The question is at which biaxial strain in the (001) plane the volume per atom of IrRuO4 (P2_1/c) reaches 9.952 Å³, to within 0.020 Å³. We answer it by calculation with MACE-MPA-0 in MACE. It is worth stating the constraint explicitly: the only settings available for runs are -4.5, -3, -1.5 and 0 %.

The first run, at 0 %, gives 10.108 Å³. The value so far is too high. Since stretching a crystal usually gives it more volume, the next setting should lie on the side this indicates, and so we take -3 %, which gives 9.785 Å³. If we draw a straight line through the last two points, it meets the target near -1.4 %. We take -1.5 %, the closest setting we have, and obtain 9.943 Å³. This is within the tolerance, and the search is complete after three runs.